## Which uniaxial strain along z gives GaAs (zinc blende) the volume per atom I wanted

At what uniaxial strain along z does GaAs (zinc blende) reach a volume per atom of 22.76 Å³, within 0.04 Å³? I worked it out with PBEsol calculations in the unnamed plane-wave code. I can only run the calculations at -3, -1.5, -1, -0.5, 0, +0.5, +1, +1.5, +2, +2.5 and +3 %, so the answer has to come from one of those settings.

At −3 % the first calculation gives 21.97 Å³.

The current value is too low. I went to −1.5 % because stretching a crystal usually gives it more volume, and that run returned 22.31 Å³.

From a linear estimate on the last two runs, the target should be at about +0.49 %. I went with +0.5 %, the nearest option, and it gives 22.77 Å³.

So +0.5 % does it, with 22.77 Å³, close enough to 22.76 Å³. It took three runs.

To sum up, here is each run in the sequence I carried them out:

\begin{tabular}{lr}
\hline
strain (\%) & volume per atom (Å³) \\
\hline
-3 & 21.97 \\
-1.5 & 22.31 \\
0.5 & 22.77 \\
\hline
\end{tabular}